At what biaxial strain in the (0001) plane does the volume per atom of CaMg2N2 (P-3m1) reach 12.742 Å³, within 0.020 Å³? Calculations with PBEsol in Quantum ESPRESSO 7.5 answer the question. The calculations could be run only at -2.4, -1.6, -0.8 and 0 %.

The first run, at 0 %, gives 13.007 Å³.
A known effect guides the next step: stretching a crystal usually gives it more volume. The value so far is too high. So the search moves to -0.8 %. That run gives 12.867 Å³.
By a linear estimate, the target lies near -1.51 %. The next run uses the closest setting, -1.6 %. It returns 12.729 Å³.
This meets the target closely enough, and the search ends.